This section seeks the share of Pt replaced by Ag that brings the lattice parameter a of PtSn (NiAs type) to 4.18 Å within 0.01 Å, using a series of PBE calculations in VASP 6.6.1. The set of settings at which calculations were possible is limited to 0, 6.25, 12.5 and 25 %.

The search begins at 6.25 %, where the value obtained is 4.20 Å. The value lies above the target. To establish the direction in which to proceed, a second run is made at 12.5 %, with the result 4.21 Å.

The change took the value further from the target. Reversing direction, a run at 0 % gives 4.18 Å. This value meets the target of 4.18 Å within the tolerance, so no further runs are required.